Which of 13 films with (11-20) faces that contain selenium has a minimum direct gap of 2.15 eV, within 0.07 eV? To answer this, the minimum direct gap was calculated for one candidate at a time with PBEsol in VASP.

Earlier calculations provide the mean nearest-neighbour distance of each candidate, as given in the table below.

| candidate | crystal structure | film | mean nearest-neighbour distance (Å) |
|---|---|---|---|
| Ge4SnTe4Se(11-20) | R3m | 8.4 Å | 2.741 |
| ZnSe(11-20) | wurtzite | 7.9 Å | 2.389 |
| NaSbTeSe(11-20) | R3m | 8.4 Å | 2.734 |
| Mg3ZnSe4(11-20) | R-3m | 3.8 Å | 2.460 |
| Pb5TeSe4(11-20) | R-3m | 4.4 Å | 2.838 |
| Zn2TeSe(11-20) | R3m | 6.2 Å | 2.447 |
| MgCd3Se3S(11-20) | R3m | 6.4 Å | 2.527 |
| MgBeSe2(11-20) | P3m1 | 11.6 Å | 2.287 |
| Y3Al3Se2O7(11-20) | – | 8 Å, Se at the surface | 2.010 |
| In4CdP4Se(11-20) | R3m | 8.4 Å | 2.518 |
| MgZn3Se2S2(11-20) | P3m1 | 9.8 Å | 2.353 |
| Zn2Cd3Se2S3(11-20) | R3m | 4.1 Å | 2.357 |
| ZnHgSeS(11-20) | P3m1 | 8.0 Å | 2.382 |

Since, for films with (11-20) faces that contain selenium, a larger mean nearest-neighbour distance has mostly been found together with a smaller minimum direct gap, this trend served as a guide for the choice. The search opens with Ge4SnTe4Se(11-20), whose minimum direct gap comes out at 0.63 eV. Below target. Next is MgBeSe2(11-20), chosen for its smaller mean nearest-neighbour distance (2.287 Å), with the result 2.86 eV. A straight line through the last two results puts the target at a mean nearest-neighbour distance of about 2.432 Å. Of the remaining candidates, Zn2TeSe(11-20) comes nearest (2.447 Å) and gives 1.78 eV. Next, ZnSe(11-20) is chosen, since its mean nearest-neighbour distance of 2.389 Å lies nearest to 2.392 Å, where a straight line through the last two results meets the target. It gives 2.16 eV. This matches 2.15 eV within the tolerance, and the search ends with this crystal.